To identify a crystal with an ionisation energy of 6.02 eV (tolerance 0.10 eV) among 11 films with (11-20) faces, HSE06@PBE calculations were run in GPAW 26.7.0 for one candidate at a time. The geometries used here were taken from earlier relaxations with PBE.

Previously calculated values of the band gap for the candidates are summarised below.

```
candidate        crystal structure                     film  band gap (eV)
InAlN2(11-20)                 P3m1                   10.0 Å           1.96
SnPbSeS(11-20)                 R3m                   10.7 Å           0.96
KYS2(11-20)                   R-3m                    6.1 Å           3.05
GaAlSb2(11-20)                 R3m                    6.6 Å           0.57
ZnO(11-20)                wurtzite                    4.9 Å           3.25
MgPbSeS(11-20)                 R3m                    4.0 Å           3.29
Ga2CS(11-20)                   R3m                    3.5 Å           2.34
LiGaS2(11-20)                  R3m                    3.6 Å           4.29
MgSiO3(11-20)                  R-3                    9.6 Å           5.28
GaIn2As3(11-20)                  –  11 Å, As at the surface           1.15
ZnCdHgS3(11-20)               P3m1                    6.1 Å           2.46
```

For films with (11-20) faces, previous results indicated that a larger band gap was mostly accompanied by a higher ionisation energy. This trend was used to choose the next candidate. A first calculation for ZnCdHgS3(11-20) yielded an ionisation energy of 6.55 eV. Since the value exceeded the target, the next candidate had a smaller band gap. This was InAlN2(11-20) (1.96 eV), which gave 6.04 eV. This value agreed with the target of 6.02 eV within the tolerance, and the crystal was taken as the one sought.